One at a time, 13 crystals of four elements are calculated with PBE+D3(BJ) in SIESTA until one reaches a mean nearest-neighbour distance of 2.208 Å, within 0.030 Å.

Known mean atomic masses of the candidates:

| candidate | structure | mean atomic mass (u) |
|---|---|---|
| Al2GaInO6 | Cm | 33 |
| Ga4Sb2AsP | P-4m2 | 79 |
| MgCdSeS | P3m1 | 62 |
| Al4TeSe2S | P3m1 | 53 |
| AlGaIn2S6 | P-6m2 | 52 |
| SrGaSiH | P3m1 | 47 |
| CsGeBr2Cl | Cm | 80 |
| GaIn2Se2S | Cm | 82 |
| BaAgTeF | P4/nmm | 98 |
| BaNa2SnO4 | C2/m | 46 |
| Al2GaIn3N6 | Cm | 46 |
| ZnHgTeSe | R3m | 118 |
| In3SbAsP | Cm | 95 |

For crystals of four elements, earlier results show mean atomic mass and mean nearest-neighbour distance mostly rising together. A higher mean atomic mass therefore points to a larger mean nearest-neighbour distance.

First calculated is AlGaIn2S6: 2.446 Å. A lower mean atomic mass should lower the result, so Al2GaInO6 (33 u) follows and gives 1.884 Å. Since the result lies below the target, SrGaSiH comes next, with a higher mean atomic mass of 47 u. Its value is 2.111 Å. The search ends without a match. The results so far and the rule that guided the search indicate that the wanted crystal should have a mean atomic mass between 47 u and 52 u, but no untried candidate falls in that range. The closest result was that of SrGaSiH, at 2.111 Å.